## Adjustment of biaxial strain in the (0001) plane to meet a density specification for Li2NbBiO6 (R3)

The task is to locate the biaxial strain in the (0001) plane at which Li2NbBiO6 (R3) reaches a density of 5.410 g/cm³, with a tolerance of 0.020 g/cm³. Calculations were done with MACE-MPA-0 in MACE. Runs are available only at 0, +1.2, +2.4 and +3.6 %.

A first calculation at 0 % returns 5.478 g/cm³.

The value so far is too high. Since stretching a crystal usually lowers its density, the next run moves to +2.4 %, which gives 5.258 g/cm³.

From the last two points, a linear estimate places the target at about +0.7 %. The run at +1.2 %, the closest setting, returns 5.367 g/cm³.

No available setting meets the target. Neighbours 0 % and +1.2 % bracket 5.410 g/cm³, yet both miss the tolerance. Closest: +1.2 %, at 5.367 g/cm³. Linear interpolation puts the target at about +0.7 %.

All runs described above are listed below in the order they were made.

| strain (%) | density (g/cm³) |
|---|---|
| 0 | 5.478 |
| 2.4 | 5.258 |
| 1.2 | 5.367 |